The aim is to find, among 10 crystals that contain fluorine, a crystal with an effective hole mass of 3.223 mₑ, allowing 0.100 mₑ. Calculations with LDA in GPAW are done for one candidate after another. Earlier calculations give the minimum direct gap of each candidate, as listed in the following table.

| candidate | structure | minimum direct gap (eV) |
|---|---|---|
| Cs2TiF6 | P-3m1 | 5.10 |
| Os2P2NF | Pc | 0.48 |
| SnF4 | I4/mmm | 3.68 |
| KGaF4 | I-4m2 | 5.27 |
| ZnHgF4 | Cmmm | 1.22 |
| BaAgTeF | P4/nmm | 1.53 |
| BiTeF | P6_3mc | 1.33 |
| CsGaF4 | I-4m2 | 5.68 |
| BaBrF | P4/nmm | 4.56 |
| BaCuSeF | P4/nmm | 1.29 |

The choice of candidates is guided by earlier results for crystals that contain fluorine, in which a larger minimum direct gap usually came with a larger effective hole mass.

1. The first candidate is CsGaF4, and its effective hole mass comes out as 4.858 mₑ.
2. Since the value is too high, we move to a crystal with a smaller minimum direct gap, namely SnF4 at 3.68 eV. Its result is 2.824 mₑ.
3. Drawing a straight line through the two most recent results, the target corresponds to a minimum direct gap of roughly 4.07 eV. Of the candidates left, BaBrF (4.56 eV) is nearest, and its result is 1.056 mₑ.
4. For BaBrF, the value moved the wrong way despite its minimum direct gap, which shows that other factors play a part. The search goes on. Since the value is too low, we move to a crystal with a larger minimum direct gap, namely KGaF4 at 5.27 eV. Its result is 3.293 mₑ.

This crystal is therefore the one being looked for, and the search stops.